We search 11 films with (010) faces for one whose surface energy equals 0.607 J/m² within 0.010 J/m². Each candidate in turn gets a calculation with Stillinger-Weber in LAMMPS.

We know the mean nearest-neighbour distance of each candidate from earlier calculations, and the table shows these values.

```
candidate         crystal structure    film  mean nearest-neighbour distance (Å)
Cd2SeS(010)                  Pmc2_1  14.6 Å                                2.552
Cd4TeSeS2(010)                   Cm  10.7 Å                                2.578
Cd3SeS2(010)                   Imm2  18.8 Å                                2.542
Cd5HgTe3Se3(010)                 Cm   6.7 Å                                2.667
Zn2Cd3TeSe4(010)                 Cm   8.6 Å                                2.540
Hg6Te5Se(010)                    Cm   6.8 Å                                2.732
Zn3CdHg2Se6(010)                 Cm  19.0 Å                                2.496
ZnCd3Se2S2(010)                  Cm  10.4 Å                                2.470
Cd3Te2Se(010)                  Imm2   6.9 Å                                2.689
Cd4HgTe4Se(010)                Imm2  11.4 Å                                2.737
Cd2TeSe(010)                 Pmn2_1   8.9 Å                                2.668
```

To choose among the candidates, the search uses what earlier results show for films with (010) faces, namely that a larger mean nearest-neighbour distance mostly comes with a lower surface energy.

1. The search starts with Zn3CdHg2Se6(010), whose surface energy comes out as 0.687 J/m².
2. Too high, so we pick a crystal with a larger mean nearest-neighbour distance, namely Cd2SeS(010) at 2.552 Å. It yields 0.700 J/m².
3. Here the rule of thumb fails: Cd2SeS(010) moves away from the target, which shows that the mean nearest-neighbour distance is only part of the picture. Since the value is too high, we choose Cd4TeSeS2(010), with a larger mean nearest-neighbour distance of 2.578 Å. The calculation gives 0.748 J/m².
4. Against the rule of thumb, Cd4TeSeS2(010) takes us further from the target. The mean nearest-neighbour distance does not decide the outcome alone. A larger mean nearest-neighbour distance should bring the value down, so we try Cd3Te2Se(010) (2.689 Å) and find 0.613 J/m².

With this result, the search has found the crystal it needs.